Among crystals that contain nitrogen, a crystal with the wanted shear modulus

Which of 13 crystals that contain nitrogen has a shear modulus of 127.4 GPa, within 3.0 GPa? The shear modulus is calculated with MACE-MPA-0 in MACE 0.3.16, one candidate at a time. Values of the formation energy for all candidates come from earlier calculations and are shown here.

\begin{tabular}{lrr}
\hline
candidate & structure & formation energy (eV/atom) \\
\hline
HfNb3N4 & P-6m2 & -1.2769 \\
B4P3N & Pm-3m & 0.8636 \\
Nb2Mo4N3 & C2/m & -0.4691 \\
ZrHf2VN4 & P3m1 & -1.5188 \\
Sc2AlGa3N6 & P31m & -1.0368 \\
AlGa2As2N & P3m1 & -0.3119 \\
YSc2InN4 & R-3m & -1.2967 \\
Mg2SiSnN4 & P2\_1 & -0.7965 \\
Hf2Ti2AlN5 & Imm2 & -1.5969 \\
TiNb2CN2 & I4/mmm & -1.0185 \\
AlGa4P2N3 & R3m & -0.4377 \\
Sc5In2N7 & C2/m & -1.3148 \\
MgZn3Si4N8 & P1 & -0.9449 \\
\hline
\end{tabular}

Since earlier results for crystals that contain nitrogen show that those with a higher formation energy mostly have a lower shear modulus, the formation energy of each candidate offered a guide to where its shear modulus would lie.

The first candidate is B4P3N, and its shear modulus comes out as 109.6 GPa.

With the value too low, a candidate with a lower formation energy follows. AlGa2As2N, whose formation energy is -0.3119 eV/atom, gives 33.1 GPa.

Against the rule of thumb, AlGa2As2N took the result further from the target. The formation energy is therefore not all that matters, and the search proceeds. With the value too low, a candidate with a lower formation energy follows. Hf2Ti2AlN5, whose formation energy is -1.5969 eV/atom, gives 138.2 GPa.

According to a straight line through the last two results, a formation energy of about -1.4649 eV/atom should meet the target. The closest of the remaining crystals is ZrHf2VN4, with -1.5188 eV/atom, which gives 136.6 GPa.

With the value too high, a candidate with a higher formation energy follows. Sc5In2N7, whose formation energy is -1.3148 eV/atom, gives 125.9 GPa.

The search ends here, as this crystal is the one that was looked for.